In this example, runs with HSE06@PBE in GPAW are made at different settings of biaxial strain in the (001) plane until the band gap of Al6PN5 (Cm) lies within 0.01 eV of 1.40 eV. Before these calculations, the structures had been relaxed with a different method, PBE. Runs can be carried out at -3, -2, -1 and 0 %, and at no other setting.

Starting at −3 %, the calculation gives 1.20 eV. Since the first run sat at the end of the available range and fell short of the target, the remaining candidates all lie on one side. −1 % is taken next and yields 1.40 eV. The target is reached within the tolerance after two runs, and the search ends here.